The question addressed here is which pressure yields a lattice parameter c of 15.40 Å for ScInN2 (R-3m), within 0.02 Å. It is answered by PBEsol calculations in VASP 6.6.1. Only the settings 0, 4, 8 and 12 GPa could be sampled in the runs.

At 12 GPa, a value of 15.26 Å is obtained.
The last value was found to be too low. This points to the side of 4 GPa, because pressure usually shortens the lattice parameters, and a value of 15.46 Å was obtained with that setting.
The straight line through the two latest values crosses the target at roughly 6.4 GPa. Accordingly, 8 GPa is chosen as the nearest available setting, and 15.36 Å is obtained.
No setting was found within the tolerance. The target, 15.40 Å, falls between the values for the neighbouring settings 4 GPa and 8 GPa, of which 8 GPa comes closest with 15.36 Å. A straight line between them gives the target at approximately 6.4 GPa.